The minimum direct gap of 14 crystals of three elements is calculated one by one with LDA in GPAW 26.7.0 until one comes to 2.295 eV within 0.100 eV. The crystal structures were relaxed beforehand with rev-vdW-DF2.

Known values of mean atomic mass for all candidates:

\begin{tabular}{lr}
\hline
candidate & mean atomic mass (u) \\
\hline
SnPbBr4 (C2/m) & 107.6 \\
MgGeO2 (C2/m) & 32.2 \\
B5SbN6 (Cm) & 21.7 \\
MgSnO2 (P2\_1/m) & 43.8 \\
WMoTe4 (P-6m2) & 131.7 \\
Zn3CO (R32) & 44.8 \\
MnPSe3 (C2/m) & 64.6 \\
MgSn2O3 (P4/nmm) & 51.6 \\
Ge8Se7S (Cm) & 72.9 \\
MnPSe3 (R-3) & 64.6 \\
AlB4N5 (Cm) & 14.0 \\
SnPbCl4 (C2/m) & 78.0 \\
MgPbF4 (Pmn2\_1) & 51.2 \\
Li2ICl (Amm2) & 44.1 \\
\hline
\end{tabular}

In earlier results for crystals of three elements, those whose mean atomic mass is higher mostly have a smaller minimum direct gap. The selection follows this rule, restricted to crystals of three elements.

A first calculation for MgSn2O3 yields 1.555 eV. The next candidate, MgGeO2, has a lower mean atomic mass of 32.2 u and gives 2.673 eV. A straight line through the last two results puts the target at a mean atomic mass of about 38.8 u. MgSnO2 comes nearest among those left (43.8 u) and gives 2.245 eV. This crystal is the one that was looked for. No further candidates are checked.